At which strain along [11-20] under uniaxial stress does the uniaxial stress of Cu3AuSn4 (P-3m1) come to 0.394 GPa, within 0.060 GPa? PET-MAD-S 1.6 calculations in UPET were used to find out. Runs were possible only at -1, -0.5, +0.5 and +1 %.

The first run, at +0.5 %, gave 0.286 GPa.

Because more stretching needs more tensile stress, and because the value so far was too low, the search continued with +1 %. This run gave 0.576 GPa.

Between the neighbouring settings +0.5 % and +1 % the result crossed 0.394 GPa, but no available setting came within the tolerance. The best result was 0.286 GPa, from +0.5 %. A linear estimate placed the crossing near +0.69 %.